The aim here is to find the strain along [001] under uniaxial stress at which BN (zinc blende) has a shear modulus of 376.56 GPa, give or take 0.90 GPa, using calculations with PBEsol in Quantum ESPRESSO 7.5. The choice is limited, as the calculations can be carried out only at 0, +1.2, +2.4 and +3.6 %.

At 0 %, the starting point, the result is 388.21 GPa. The search began at an extreme setting, and the result came out too high. That leaves settings on one side only. Trying +2.4 % next gives 376.65 GPa. The result is within the tolerance, so the search finishes after two runs.